Which biaxial strain in the (10-10) plane gives YCuTe2 (P3m1) the wanted maximum zone-centre phonon frequency without LO shift

Question: which biaxial strain in the (10-10) plane brings the maximum zone-centre phonon frequency without LO shift of YCuTe2 (P3m1) to 184.63 cm⁻¹, within 0.40 cm⁻¹? Method: PBEsol in GPAW 26.7.0. The choice of setting is limited to -1.2, 0, +1.2 and +2.4 %.

The first calculation is done at +2.4 %. It gives 179.50 cm⁻¹. The first run sat at the edge of the available settings. It came out too low. Settings on only one side are left to try. The run with 0 % gives 184.62 cm⁻¹. This is within the tolerance of the target. The search ends.